**Finding a crystal with a given isotopically pure lattice thermal conductivity at 300 K among crystals of space group R3m**

Below, 15 crystals of space group R3m are examined one at a time until one has an isotopically pure lattice thermal conductivity at 300 K within 2.00 W/(m K) of 38.17 W/(m K). Each isotopically pure lattice thermal conductivity at 300 K is calculated with r2SCAN in the unnamed plane-wave code.

For all candidates the mean atomic mass is already known. It is listed here.

```
candidate	mean atomic mass (u)
Si3Ge4Pb	73
Al2Ga3P5	42
Si3Ge4Sn	62
Ga3B2Sb5	84
Al2Ga3As5	64
Al2Ga3Sb5	87
GaIn6P7	70
ZnCd4Te3Se2	106
In7As6P	92
AlIn4As5	86
Ga2O3	37
Ga3In2P5	59
Al2Ga3N5	33
Al3GaInP5	42
Zn5Cd2Te7	103
```

In earlier results for crystals of space group R3m, the isotopically pure lattice thermal conductivity at 300 K was mostly lower when the mean atomic mass was higher. The next candidate is chosen with this in mind.

For the first candidate, Zn5Cd2Te7, the isotopically pure lattice thermal conductivity at 300 K comes out as 5.51 W/(m K). Since the value falls short of the target, Ga3B2Sb5 was taken next because of its lower mean atomic mass of 84 u. The result is 21.43 W/(m K). The last two results, joined by a straight line, suggest a mean atomic mass of about 64 u. Among those left, Al2Ga3As5 (64 u) is closest. The result is 36.55 W/(m K). The result for Al2Ga3As5 is 36.55 W/(m K), which meets the target of 38.17 W/(m K) after three runs.